**Minimum direct gap of Mg4CBr4 (I4/mmm) as a function of pressure**

Question: at which pressure does the minimum direct gap of Mg4CBr4 (I4/mmm) reach 3.09 eV, within 0.02 eV? We answer this with GLLB-SC calculations in GPAW. All calculations start from structures relaxed with r2SCAN. Only the settings 0, 1.5, 3 and 6 GPa are available for runs.

Starting point: 0 GPa. This gives 2.73 eV. Run one sat at the edge of the available settings. The value it gave was too low. So the search can only move one way from here. Next up is 3 GPa, which gives 2.94 eV. A straight line through the last two runs reaches the target at about 5.1 GPa. The nearest available setting is 6 GPa, which gives 3.09 eV. This value is close enough to the target of 3.09 eV. The search took three runs.